Finding the share of Ge replaced by Si at which LaNi2Ge2 (Fmmm) reaches a target density

At which share of Ge replaced by Si does the density of LaNi2Ge2 (Fmmm) reach 7.22 g/cm³, within 0.07 g/cm³? Calculations with PBEsol in VASP answer this. Calculations can be done at 0, 25, 50, 75 and 100 % and at no other setting.

The first value, obtained at 25 %, is 7.58 g/cm³. The value is too high. Since a single run does not show the direction, a second one follows at 75 % and gives 6.89 g/cm³. By a linear estimate from the last two runs, the target lies at about 51 %. The next run is at 50 %, the nearest available setting, and gives 7.24 g/cm³. With this value the target of 7.22 g/cm³ is met, and no further run is needed.